### The share of Na replaced by Li that gives Na3Ag2F5 (Immm) a chosen lattice parameter a

The task is to find a share of Na replaced by Li for Na3Ag2F5 (Immm). At that share of Na replaced by Li, the lattice parameter a should be 3.382 Å, within 0.020 Å. Calculations with PBE in VASP answer this. The settings at which a calculation may be performed are restricted to 0, 33.3, 66.7 and 100 %.

Start at 33.3 %. The result is 3.231 Å. This is too low. One run does not show which way to go. So the second run is at 66.7 %. It gives 3.155 Å. Wrong direction. The next setting is 0 %, on the opposite side. Its result is 3.377 Å. The target is 3.382 Å, and this is within the tolerance. We stop here.